Aim: find which of 8 films with (11-20) faces reaches an ionisation energy of 5.670 eV, give or take 0.060 eV. Method PBEsol, program VASP, one crystal at a time. For each candidate the band gap is already known from earlier calculations, as follows.

```
candidate         crystal structure              film  band gap (eV)
ZnCdSeS(11-20)                 P3m1             8.1 Å           1.97
HgCdTe2(11-20)                 P3m1             6.9 Å           1.43
Sc3C2F(11-20)                 P-3m1             6.6 Å           0.73
In2BiP(11-20)                   R3m             8.8 Å           0.63
AlIn4As5(11-20)                 R3m             4.2 Å           1.56
Ga4SbAsP2(11-20)                R3m             8.0 Å           0.87
Ge(11-20)                       R-3  12.3 Å, H-capped           0.27
YCuTe2(11-20)                  P3m1             4.3 Å           1.46
```

Among films with (11-20) faces, a larger band gap has mostly gone with a higher ionisation energy in earlier results, so I let the band gap guide my choice. For In2BiP(11-20), the first candidate, the ionisation energy is 4.528 eV. Too low, so next a crystal with a larger band gap: YCuTe2(11-20), at 1.46 eV. It gives 5.058 eV. The result is too low. Next is ZnCdSeS(11-20), with a band gap of 1.97 eV, which is larger. It gives 5.987 eV. Since the value is too high, I pick AlIn4As5(11-20), whose band gap is smaller at 1.56 eV. Result: 5.225 eV. No match found. I made four runs in total. The data so far and the search rule suggest the crystal should have a band gap from 1.56 eV to 1.97 eV, but every candidate left untried falls outside that range. The closest was ZnCdSeS(11-20) (5.987 eV).